Calculations with PBEsol in VASP 6.6.1 determine the biaxial strain in the (0001) plane at which RuBiO3 (R3c) has an in-plane stress of 4.964 GPa, to within 1.000 GPa. Runs are available only at -3, -1.5, +1.5 and +3 %.

Run 1 at -1.5 % yields -5.657 GPa. The last result was too low. Given that more stretching needs more tensile stress, +1.5 % is chosen next. It yields 5.509 GPa.

This meets the target of 4.964 GPa within tolerance, so no further runs are needed. Interpolating between the runs gives about +1.35 % for exactly 4.964 GPa.